For Ag2O (CdI2 type), we search for the strain along [11-20] under uniaxial stress at which the volume per atom equals 14.186 Å³ within 0.007 Å³. All runs use PET-MAD-S 1.6 in UPET 0.3.1. The set of possible settings consists of -2, -1, 0, +1 and +2 % and nothing in between.

We start at 0 % and obtain 14.147 Å³. We know that stretching a crystal usually gives it more volume. With the current value too low, this points to +1 %, which yields 14.183 Å³. The result meets the target 14.186 Å³ within the tolerance, and we stop here after two runs.